**Search among crystals of three elements for a prescribed maximum zone-centre phonon frequency without LO shift**

Target: a maximum zone-centre phonon frequency without LO shift of 336 cm⁻¹ within 10 cm⁻¹, among 10 crystals of three elements. Each candidate was calculated individually with PBE using VASP 6.6.1. The mean nearest-neighbour distance of each candidate, taken from earlier calculations, is listed below.

```
candidate         mean nearest-neighbour distance (Å)
ScInN2 (Pmmn)                                  2.2638
TiPbSb2 (R3m)                                  2.7510
CsRbCl2 (P4/mmm)                               3.5320
TaAl2Cu (I4/mmm)                               2.6927
Zr3HfS8 (P-4m2)                                2.5480
CeClO (P4/nmm)                                 2.6321
CsTlI2 (P-3m1)                                 3.6854
ZnSiAs2 (I-42d)                                2.4158
CuAgBr2 (P3m1)                                 2.5325
FeCoNi2 (Pmm2)                                 2.4800
```

Among crystals of three elements, a larger mean nearest-neighbour distance has mostly gone with a lower maximum zone-centre phonon frequency without LO shift in earlier results, and the selection was made accordingly.

The calculation for ScInN2, taken first, yields 550 cm⁻¹. The result is too high. The next candidate, TiPbSb2, has a larger mean nearest-neighbour distance (2.7510 Å) and gives 254 cm⁻¹. A straight line through the last two results puts the target at a mean nearest-neighbour distance of about 2.6160 Å. Of the remaining candidates, CeClO (2.6321 Å) comes nearest and gives 402 cm⁻¹. Connecting the last two results by a straight line gives a mean nearest-neighbour distance of about 2.6851 Å for the target. The next candidate, TaAl2Cu (2.6927 Å), gives 334 cm⁻¹. The result matches the target of 336 cm⁻¹ within the tolerance, so this is the crystal sought.